A search among crystals of two elements for a given minimum direct gap

We look among 8 crystals of two elements for one with a minimum direct gap of 10.699 eV, within 0.200 eV. The minimum direct gap is calculated for one candidate at a time, with HISS in the unnamed code. The crystal structures were relaxed with HSE06 beforehand. We already know the mean atomic mass of all candidates. The table shows it.

```
candidate    structure  mean atomic mass (u)
MgS          NiAs type                  28.2
MgS          rock salt                  28.2
MgS           wurtzite                  28.2
MgF2            rutile                  20.8
HfSe2         P4_2/nmc                 112.1
MgS        zinc blende                  28.2
HfO2          P4_2/nmc                  70.2
HfS2          P4_2/nmc                  80.9
```

Among crystals of two elements, those with a higher mean atomic mass mostly have a smaller minimum direct gap, according to earlier results. The search uses this trend.

The first candidate is MgS (rock salt). Its minimum direct gap comes out at 5.629 eV. Below the target, the search moves to a lower mean atomic mass and takes MgF2 (20.8 u). This gives 10.721 eV. The tolerance is met. The search is complete after two runs.